This memo describes a search for the pressure at which SrBiNO2 (I4/mcm) has a density of 7.882 g/cm³, with a tolerance of 0.020 g/cm³. The calculations use PBEsol in GPAW 26.7.0. Calculations are available only at the following settings: 0, 2.5, 5 and 7.5 GPa.

An initial run is made at 0 GPa and gives 7.705 g/cm³. At this stage the result is too low. It is known that pressure raises the density. The search therefore moves to 5 GPa, where the value is 8.037 g/cm³. A straight line through the last two runs reaches the target at about 2.7 GPa. The nearest available setting is 2.5 GPa, which gives 7.878 g/cm³. This meets the tolerance, and the search is complete after three runs.

The table below lists each run described above, in the order performed.

\begin{tabular}{lr}
\hline
pressure (GPa) & density (g/cm³) \\
\hline
0 & 7.705 \\
5 & 8.037 \\
2.5 & 7.878 \\
\hline
\end{tabular}